Control of the density of GaPO4 (P3_121) by the pressure

Which pressure gives GaPO4 (P3_121) a density of 4.04 g/cm³, within 0.05 g/cm³? Runs with LDA in VASP settle the question. Calculations are available only at the following settings: 0, 4, 8 and 16 GPa.

A first run is made at 0 GPa. It gives 3.70 g/cm³. The value so far is too low. Since pressure raises the density, the next run uses 4 GPa, which gives 4.03 g/cm³. With this value inside the tolerance, the search is complete after two runs.